Finding the biaxial strain in the (001) plane that gives Pd2Pt2Si3Ge (Pm) a chosen density

This section determines the biaxial strain in the (001) plane that brings the density of Pd2Pt2Si3Ge (Pm) to 10.29 g/cm³ within 0.02 g/cm³. The calculations use PET-OMAD-S in UPET 0.3.1. Our calculations admit no settings other than -2, -1, 0, +1 and +2 %.

The first run, at 0 %, gives 10.48 g/cm³. So far the value is too high. Given that stretching a crystal usually lowers its density, the search turns to +1 %, where the calculation yields 10.38 g/cm³. A linear estimate from the last two runs places the target near +1.9 %. We run at +2 %, the closest available setting, and obtain 10.28 g/cm³. This lies within the tolerance, and the search ends after three runs.